## Search over biaxial strain in its plane for a target minimum direct gap in MoTeSe (single layer)

Objective: a minimum direct gap of 1.23 eV ± 0.02 eV for MoTeSe (single layer), reached by adjusting the biaxial strain in its plane. Method: r2SCAN, run in VASP 6.6.1. Calculations are restricted to the settings 0, +1.2, +2.4 and +4.8 %.

At +2.4 %, the first calculation yields 1.13 eV.
Below target. A run at 0 % is added to determine the direction and returns 1.33 eV.
The last two runs, joined by a straight line, point to roughly +1.2 %. Run at +1.2 %: 1.22 eV.
That meets the target of 1.23 eV within the set tolerance, so no further runs are needed.

For reference, the following table gives every run made so far, in chronological order.

```
strain (%)  minimum direct gap (eV)
2.4                            1.13
0                              1.33
1.2                            1.22
```